# Searching crystals that contain ruthenium for a target density of states near the Fermi level

Among 11 crystals that contain ruthenium, one with a density of states near the Fermi level of 0.329 states/eV per atom, within 0.050 states/eV per atom, was searched for by calculating candidates one by one with PBE in FLEUR. Structural relaxation had been carried out beforehand with PBEsol.

For every candidate, the mean atomic mass is available beforehand, as listed below.

```
candidate   structure  mean atomic mass (u)
Co2Ni3Ru3       P-4m2                  74.6
LaRu2As2       I4/mmm                  98.2
NiIr2Ru          P3m1                 136.1
NiPdPtRu         Pmmm                 115.3
Ru3SnC          Pm-3m                  86.8
Mn3Ru3Sn2        P4mm                  88.2
Ni2PtRuSi4         Pm                  65.7
Ti3Ru2         I4/mmm                  69.1
NbRuCN          P-6m2                  55.0
CoRu             R-3m                  80.0
Al2CuRu        P4/mmm                  54.6
```

For crystals that contain ruthenium, earlier results indicate that the density of states near the Fermi level is mostly higher where the mean atomic mass is higher. This served as a guide in the search.

We began with Mn3Ru3Sn2, whose density of states near the Fermi level comes out as 0.990 states/eV per atom.

Next, Al2CuRu was chosen for its lower mean atomic mass of 54.6 u, since the previous value was too high. It yields 0.298 states/eV per atom.

No other candidates were needed, because this crystal meets the target of 0.329 states/eV per atom within the tolerance.